In-plane stress of LiInO (P4/mmm) as a function of biaxial strain in the (110) plane

Question: at which biaxial strain in the (110) plane does the in-plane stress of LiInO (P4/mmm) reach -3.5 GPa, within 0.3 GPa? We answer this with LDA calculations in VASP. The list of possible settings is fixed: -1.6, -0.8, +0.8 and +1.6 %. Runs at other settings are not possible.

The first run, at +1.6 %, gives 2.7 GPa. The search stands at a value that is too high. It is known that more stretching needs more tensile stress. Following that, the next setting is -0.8 %. It gives -1.6 GPa. Drawing a straight line through the last two results gives about -1.86 %. The next run is at -1.6 %, the nearest option. The result is -3.3 GPa. The result falls within the tolerance. The search is done, with three runs in total.